### Adjusting the share of Ga replaced by Al to reach a wanted lattice parameter a in Ga2O3 (C2/m)

Our target is a lattice parameter a of 11.9650 Å for Ga2O3 (C2/m), with a tolerance of 0.0300 Å. The quantity to vary is the share of Ga replaced by Al. Calculations are done with AM05 in SIESTA 5.4.2. Runs are possible only at the settings 0, 25, 50, 75 and 100 %.

Step 1: run at 25 %. The value is 12.1790 Å. This is too high. One run alone does not tell us which way to go, so we try 0 %. It gives 12.3153 Å.

The linear estimate is 64 %. Of the available settings, 75 % is nearest. It yields 11.9605 Å. The result agrees with the target 11.9650 Å within the tolerance. We stop after three runs.